One candidate at a time, revPBE calculations in GPAW give the longitudinal speed of sound of 9 crystals of three elements, until one reaches 3.9 km/s within 0.2 km/s.

Values of the volume per atom, known from earlier calculations, are available for every candidate:

| candidate | volume per atom (Å³) |
|---|---|
| InAlSb2 (P-4m2) | 33.576 |
| GaAlAs2 (P3m1) | 24.220 |
| Mg4GeSn (P4/mmm) | 24.660 |
| RbPbI3 (cubic perovskite) | 54.720 |
| GaAlP2 (P3m1) | 21.456 |
| YPtBi (half-Heusler) | 25.935 |
| GaBP2 (P3m1) | 16.559 |
| Al2SbAs (P-4m2) | 27.168 |
| GaAlN2 (P-4m2) | 11.593 |

In crystals of three elements, the longitudinal speed of sound is mostly lower when the volume per atom is larger, as earlier results show. The search uses this trend to pick candidates. The first candidate is GaBP2, with a longitudinal speed of sound of 7.4 km/s. Too high. The next candidate, InAlSb2, has a larger volume per atom of 33.576 Å³ and gives 3.9 km/s. The result is close enough to the target, and the search stops at this crystal.